A search among crystals of space group P4mm for a prescribed density

Which of 13 crystals of space group P4mm has a density of 5.797 g/cm³ (tolerance 0.300 g/cm³)? Candidates are evaluated sequentially with r2SCAN in VASP.

The mean atomic mass of each candidate is known beforehand and listed below.

```json
[
  {"candidate": "TiCu2Mo", "mean atomic mass (u)": 67.7},
  {"candidate": "Na2TaNbO6", "mean atomic mass (u)": 41.6},
  {"candidate": "BaHfSb2S2", "mean atomic mass (u)": 103.9},
  {"candidate": "BaPd2BiAs", "mean atomic mass (u)": 126.8},
  {"candidate": "ZrTaZnPt", "mean atomic mass (u)": 133.2},
  {"candidate": "SrCaZr2O6", "mean atomic mass (u)": 40.6},
  {"candidate": "NiCuPtMo9", "mean atomic mass (u)": 98.4},
  {"candidate": "YCd2PC", "mean atomic mass (u)": 71.3},
  {"candidate": "AlAuTeSe", "mean atomic mass (u)": 107.6},
  {"candidate": "Nb3Mo3CN5", "mean atomic mass (u)": 54.1},
  {"candidate": "Ni3Ag3Sn2", "mean atomic mass (u)": 92.1},
  {"candidate": "Ti3TaNb4Ru8", "mean atomic mass (u)": 94.0},
  {"candidate": "WMoS6", "mean atomic mass (u)": 59.0}
]
```

Candidates are ordered using a trend found earlier for crystals of space group P4mm, in which a higher mean atomic mass mostly goes with a higher density.

For Ti3TaNb4Ru8, the first candidate, the calculated density is 10.215 g/cm³.

Since the result is too high, the next candidate has a lower mean atomic mass. Na2TaNbO6, with 41.6 u, gives 5.578 g/cm³.

This crystal meets the criterion. The search ends after two runs.